We have 10 crystals that contain aluminium and want one whose formation energy is -0.613 eV/atom, plus or minus 0.100 eV/atom. One candidate at a time, we calculate it with LDA in VASP.

The table below lists the volume per atom for every candidate, taken from earlier calculations.

| candidate | structure | volume per atom (Å³) |
|---|---|---|
| CaHfAl2O6 | R32 | 9.5 |
| La2MnAlO6 | P4/mmm | 10.6 |
| AlB3PN3 | Pmm2 | 10.9 |
| Sc7AlN8 | Cmmm | 10.6 |
| Mg5Al3 | C2 | 19.4 |
| TaAlRu2 | P4/mmm | 14.2 |
| Nb3AlCuMo3 | Pmm2 | 15.3 |
| Al2BiAs | R3m | 26.6 |
| AlB3AsN3 | P3m1 | 8.6 |
| AlInO3 | R3c | 10.0 |

Among crystals that contain aluminium, a larger volume per atom has mostly gone with a higher formation energy in earlier results, so we can use the volume per atom as a guide.

For the first run we take AlB3AsN3 and get -0.987 eV/atom.

Since that's too low, we look for a larger volume per atom. For La2MnAlO6 the volume per atom is 10.6 Å³, and the result is -3.357 eV/atom.

Against what the rule of thumb suggests, La2MnAlO6 takes us further from the target, which shows the volume per atom isn't the whole story. We're under the target, so the next candidate should have a larger volume per atom. Mg5Al3 has 19.4 Å³, and it comes out at 0.023 eV/atom.

Too high. We go to a smaller volume per atom and take TaAlRu2, whose volume per atom is 14.2 Å³. That gives -0.636 eV/atom.

That is within the tolerance, so this crystal is the one we were looking for, found after four runs.